The question is which of 10 crystals of space group R-3m that contain cobalt has a net spin moment per atom of 1.85 μB, within 0.06 μB. The net spin moment per atom is calculated with LDA in Quantum ESPRESSO, one candidate at a time. All calculations start from geometries that had been relaxed with PBEsol.

The candidates and their density of states near the Fermi level, as known from earlier calculations, are set out below.

```
candidate,DOS within 0.2 eV of the Fermi level (states/eV per atom)
CoIr,1.4
Co2Ni2Pd,1.2
AlCo,1.0
CoNi2Pt,1.2
CoCu3,0.7
CoCu,1.0
FeCo,1.5
Fe2CoNi,1.4
CoNi,1.1
Al3Co,0.5
```

Earlier results for crystals of space group R-3m that contain cobalt show that those with a higher density of states near the Fermi level mostly have a larger net spin moment per atom, and this trend guided the choice. Starting with CoNi2Pt, the calculation gives a net spin moment per atom of 0.84 μB. The value being too low, the search turns to FeCo, which has a higher density of states near the Fermi level (1.5 states/eV per atom). Its calculated value is 1.83 μB. Its result meets the target of 1.85 μB within the tolerance, which identifies it as the crystal sought.